Runs with PBE in GPAW are used to locate the share of Sn replaced by Ge at which the band gap of Sn2Se3S (single layer) equals 0.50 eV, within 0.04 eV. Structures: relaxed with PBEsol before these calculations. Settings that can be run are limited to 0, 25, 50 and 100 %.

The first calculation, at 50 %, yields 0.33 eV.

With the value too low and only one run so far, the next run is at 25 %. It gives 0.52 eV.

The target was 0.50 eV, and this result is within tolerance. Done.